# A search over films that contain lutetium for a target surface energy

We have 9 films that contain lutetium. We want one with a surface energy of 1.156 J/m², give or take 0.040 J/m². Each candidate is calculated separately with SevenNet-l3i5 in SevenNet. We start from what earlier calculations give us. That is the mean nearest-neighbour distance of every candidate, listed below.

| candidate | crystal structure | film | mean nearest-neighbour distance (Å) |
|---|---|---|---|
| LuS(001) | rock salt | 21.2 Å | 2.652 |
| LuNi2B2C(100) | I4/mmm | 6.9 Å | 1.819 |
| LuNbO4(001) | P2/c | 5.2 Å | 1.940 |
| LuTaO4(010) | C2/c | 10.9 Å | 1.942 |
| LuOF(0001) | R-3m | 12.4 Å | 2.261 |
| LaLuY2O6(11-20) | P3m1 | 3.7 Å | 2.149 |
| LuInO3(10-11) | R-3 | 9.2 Å | 2.110 |
| La3LuO6(010) | Cm | 7.7 Å | 2.237 |
| Lu4Zn2CuIr(10-10) | R-3m | 4.1 Å | 2.785 |

We can lean on earlier results for films that contain lutetium. In those, the surface energy is mostly lower where the mean nearest-neighbour distance is larger. So we pick candidates with that in mind. We calculate LuInO3(10-11) first and get 1.639 J/m². That is too high. So we want a crystal whose mean nearest-neighbour distance is larger. We take LuS(001), with a mean nearest-neighbour distance of 2.652 Å. It gives 0.520 J/m². The last two results define a straight line. That line reaches the target near a mean nearest-neighbour distance of 2.344 Å. So we take LuOF(0001), at 2.261 Å, and get 1.132 J/m². That is close enough to the target. This crystal is the one, and it took three runs to find.